Reaching a wanted lattice parameter c in MgZnPI (P3m1) by adjusting the pressure

Using PET-OMAD-S in UPET 0.3.1, we search for the pressure at which the lattice parameter c of MgZnPI (P3m1) equals 6.87 Å to within 0.05 Å. In answering this, we are restricted to the settings at which a run can be made, namely 0, 2, 4 and 8 GPa.

The search opens with a run at 0 GPa, which gives 7.01 Å.

So far the result is too high. Physics tells us that pressure usually shortens the lattice parameters, and following that hint we move to 2 GPa, where the value comes out at 6.77 Å. The search ends without a setting that hits the target. The results for the neighbouring settings 0 GPa and 2 GPa bracket 6.87 Å, but neither lies within the tolerance. Interpolating linearly between them, the target would be reached at about 1.2 GPa, while the closest actual result is that of 2 GPa, 6.77 Å.